## Pressure as a control on the lattice parameter b of Al2Co4Si3Ge (Cm)

For Al2Co4Si3Ge (Cm), the goal is a lattice parameter b of 3.84 Å within 0.01 Å, and the pressure that gives it is sought through r2SCAN calculations in VASP. Runs are possible at 0, 5, 10 and 15 GPa only, so the answer has to be one of these settings.

With the setting at 0 GPa, the first result is 3.92 Å. So far the result is too high, and because pressure usually shortens the lattice parameters, the search moves to 5 GPa. There the calculation gives 3.88 Å. Drawing a straight line through the last two results puts the target at about 10.0 GPa. Of the available settings, 10 GPa is nearest, and it gives 3.85 Å. That result lies close enough to 3.84 Å, so no further run is needed.